The question for CuSbSe2 (R3m) is at which pressure its volume per atom reaches 26.45 Å³, within 0.07 Å³. We are answering it with PBE calculations in GPAW. Only 0, 0.5, 1 and 2 GPa are open to us as settings for the runs.

We started at 1 GPa and got 26.15 Å³. So far the result is too low. Since pressure lowers the volume per atom, we moved to 0.5 GPa next, and that gave 26.50 Å³. With 26.50 Å³ at 0.5 GPa, the target of 26.45 Å³ is met, and we stop there after two runs. If we interpolate between the runs, a value of exactly 26.45 Å³ corresponds to about 0.571 GPa.